The aim is to locate the thickness of a film with (0001) faces for which the work function of Cu (P6_3/mmc) comes to 4.95 eV within 0.01 eV, using PBEsol in Quantum ESPRESSO 7.5. The calculations can only be done at 4.1, 6.2, 10.3 and 14.5 Å, not at values in between.

The first run, at 6.2 Å, gives 4.88 eV. This falls short of the target, but one point alone does not tell the direction, so the next run is at 4.1 Å. It gives 4.87 eV. Since the value moved away from the target, 10.3 Å on the opposite side comes next and gives 4.94 eV. This is close enough to the target of 4.95 eV, and the search ends after three runs.